For LaAgPb5 (P4/mmm), the biaxial strain in the (001) plane is sought at which the density comes to 10.41 g/cm³ (within 0.01 g/cm³). The runs use PET-OMAD-S in UPET. The accessible settings are limited to -0.75, 0, +0.75 and +1.5 %.

Starting at 0 %, the result is 10.50 g/cm³. So far the value is too high, and stretching a crystal usually lowers its density. Hence the next run uses +0.75 %. Result: 10.46 g/cm³. A linear estimate from the last two runs gives about +1.69 %. The next run uses the nearest setting, +1.5 %, and gives 10.41 g/cm³. The result is close enough to 10.41 g/cm³, and the search is complete after three runs.